Finding the thickness of a film with (001) faces that gives BaF2 (Pnma) a chosen minimum direct gap

I want to find the thickness of a film with (001) faces at which BaF2 (Pnma) has a minimum direct gap of 6.003 eV, within 0.030 eV. For this I use PBE in GPAW. My calculations are limited to the following settings: 4, 8, 12 and 16 Å.

The first run, at 4 Å, gives 6.365 eV. My first run used a setting at one end of the range, and the value came out too high. That leaves settings on one side only, so I try 8 Å next, which gives 6.021 eV. This is close enough to the target of 6.003 eV, and the search ends after two runs.